The share of N replaced by P is sought at which AlN (zinc blende) has a volume per atom of 17.895 Å³, within 0.500 Å³, using calculations with PBE in CP2K 2026.2. Runs could be performed at 0, 25, 50, 75 and 100 % and at no other settings.

The initial run at 100 % yields 20.895 Å³. The first run, at the extreme end of the available settings, gives a value above the target, so only the settings on one side remain. The next is 50 %, which gives 15.095 Å³. A linear estimate from the last two runs puts the target near 74 %. The closest setting available is 75 %, which gives 17.756 Å³. The result meets the target of 17.895 Å³ within the tolerance, so the search stops here.